We want the share of Al replaced by Ir at which Al (I4/mmm) has a lattice parameter a of 2.830 Å, to within 0.001 Å. The runs below use PBEsol in VASP 6.6.1. For this question, the choice is limited to 0, 1.56, 3.12 and 6.25 %, since those are the only settings at which runs are possible.

A first calculation at 6.25 % returns 2.806 Å. Starting from an extreme setting, the first result was too low. Settings on that side are exhausted by definition, so we move inward to 1.56 %. The result there is 2.827 Å. Since the last step moved toward the target without reaching it, we go further, to 0 %, and obtain 2.830 Å. That meets the target within the tolerance, which ends the search after three runs.